Locating a crystal of required elastic constant C11 among crystals of space group R-3m

The task is to find, among 8 crystals of space group R-3m, one with an elastic constant C11 of 101 GPa ± 3 GPa. The candidates are calculated one after another with PBE+D3(BJ) in the unnamed code. Values of mean nearest-neighbour distance, known from earlier calculations, are as follows for each candidate.

```
candidate	mean nearest-neighbour distance (Å)
NaAsSe2	2.766
MgCl2	2.504
Bi3SbS6	2.734
Bi2Te2Se	3.057
Bi2Te2O	2.821
NiO2	1.877
AlP	2.299
In2Te3	2.950
```

For crystals of space group R-3m, earlier results suggest that a larger mean nearest-neighbour distance usually comes with a lower elastic constant C11, so the choice follows that trend.

For Bi2Te2Se, chosen first, the result is 79 GPa. A candidate with a smaller mean nearest-neighbour distance should bring the value up. The next one is In2Te3, whose mean nearest-neighbour distance is 2.950 Å, and it gives 77 GPa. The result for In2Te3 moved away from the target, contrary to the rule of thumb. The mean nearest-neighbour distance is therefore not all that determines the result. The search continues. Since the value falls short of the target, we turn to a crystal with a smaller mean nearest-neighbour distance, NaAsSe2 (2.766 Å). Its result is 100 GPa. With a result this close to 101 GPa, this crystal is the one looked for, and the search is complete.